# Determination of the biaxial strain in the (100) plane at which ZrHfTi2O8 (C2/m) attains a target volume per atom

The biaxial strain in the (100) plane at which the volume per atom of ZrHfTi2O8 (C2/m) reaches 11.63 Å³, within 0.01 Å³, was sought by calculations at the r2SCAN level with VASP 6.6.1. Calculations can be performed only at the following settings: -1, -0.5, 0, +0.5 and +1 %.

A first calculation was made at −0.5 %, yielding 11.49 Å³. So far the result is too low. It is known that stretching a crystal usually gives it more volume. Accordingly, 0 % is chosen as the next setting, and 11.54 Å³ is obtained. The last two results, joined by a straight line, place the target at about +0.90 %. At +1 %, the nearest setting available, 11.62 Å³ was obtained. The target of 11.63 Å³ is thus met within the tolerance, and the search is ended after three runs.

In the table below, each run described above is given in the order of execution.

\begin{tabular}{lr}
\hline
strain (\%) & volume per atom (Å³) \\
\hline
-0.5 & 11.49 \\
0 & 11.54 \\
1 & 11.62 \\
\hline
\end{tabular}